# Tuning the band gap of Al2O3 (R-3c) by biaxial strain in the (0001) plane

The aim of this search is to find the biaxial strain in the (0001) plane at which the band gap of Al2O3 (R-3c) reaches 5.4 eV, within 0.1 eV. Each setting is checked by a calculation with PBEsol in VASP 6.6.1. No runs can be made between the listed settings, which are -2, -1, 0, +1 and +2 %.

The first run, at 0 %, gives 6.0 eV.

This is too high, and a single run does not show which way the setting should move, so a second run follows at +2 %. It gives 5.4 eV.

This meets the target within the allowed tolerance, and the search ends with two runs in total.